This study searches among 9 crystals of three elements for one with a volume per atom of 33.2 Å³, to within 0.8 Å³, calculating candidates one by one with PBE in VASP 6.6.1.

Each candidate's mean atomic mass, which is already available, is given in the table below.

| candidate | mean atomic mass (u) |
|---|---|
| Nd3BeCl (Pm-3m) | 95.4 |
| Cs3LuO3 (Pm-3m) | 88.8 |
| CrSiS (R3m) | 37.4 |
| CrSiS (P4mm) | 37.4 |
| HfTa2N4 (P-3m1) | 85.2 |
| Tl3ICl2 (P4/mmm) | 135.2 |
| LaTlS2 (P4/mmm) | 101.9 |
| ZnWO4 (P2/c) | 52.2 |
| MgRh2H2 (P4/mmm) | 46.4 |

The search is guided by a trend seen in earlier results for crystals of three elements, where a higher mean atomic mass mostly comes with a larger volume per atom.

The search starts with LaTlS2. Its calculated volume per atom is 27.3 Å³. As the result falls short of the target, we turn to a crystal with a higher mean atomic mass, namely Tl3ICl2 (135.2 u), which yields 33.0 Å³. Its result matches the target of 33.2 Å³ within the tolerance, so the search stops after two runs with this crystal.